Finding the biaxial strain in the (001) plane that gives CuAgHgSnTe4 (I-4) a target density

For CuAgHgSnTe4 (I-4), the goal is a density of 6.507 g/cm³ within 0.007 g/cm³, and PBEsol calculations in Quantum ESPRESSO are used to find the biaxial strain in the (001) plane that achieves it. Runs were possible at 0, +0.75, +1.5 and +2.25 % and at no other settings, which limits the question to these points.

At 0 %, the initial run gives 6.649 g/cm³. The value so far was too high. Because stretching a crystal usually lowers its density, the next run used +0.75 %, which gave 6.600 g/cm³. A straight line through the last two runs reaches the target at about +2.17 %. The nearest available setting is +2.25 %, which gives 6.505 g/cm³. At +2.25 %, the value of 6.505 g/cm³ satisfies the target of 6.507 g/cm³, which completes the search in three runs.